At which share of Sb replaced by P does the bulk modulus of YSb (rock salt) come to 79.2 GPa, within 1.0 GPa? This is determined from PBEsol calculations carried out in VASP. The set of settings at which runs are possible is limited to 0, 25, 50, 75 and 100 %.

The first run, at 100 %, gives 91.4 GPa. The search began at an extreme of the available settings. The value obtained there was too high, which leaves only settings on one side. Of these, 75 % is taken next and gives 82.4 GPa. Since the last step moved towards the target without reaching it, the setting is advanced further, to 25 %, where the value is 69.7 GPa. As the runs at 25 % and 75 % lie on either side of the target, the setting 50 % between them is tried next and gives 75.3 GPa. The available settings do not include one that reaches 79.2 GPa within the tolerance. The results for the neighbouring settings 50 % and 75 % lie on either side of it, with 75 % the closer at 82.4 GPa. Linear interpolation between these results gives about 64 %.